Using VASP at the PBEsol level, we searched for the pressure giving Si3GeO8 (C2/m) a lattice parameter b of 5.471 Å, within 0.002 Å. The settings open to us are limited to 0, 2, 4 and 6 GPa.

Starting at 6 GPa, we obtain 5.451 Å. At this stage the value is too low. Given that pressure usually shortens the lattice parameters, the next setting is 4 GPa, at 5.459 Å.

Since the last step did not go far enough, we went on to 0 GPa. It gives 5.474 Å. Between 0 GPa and 4 GPa the target must be crossed, so 2 GPa comes next. It gives 5.466 Å. 5.471 Å falls between the results for 0 GPa and 2 GPa, two adjacent settings, but neither result is within the tolerance, so no setting qualifies. The best is 0 GPa, with 5.474 Å. A straight line between them meets the target at roughly 0.8 GPa.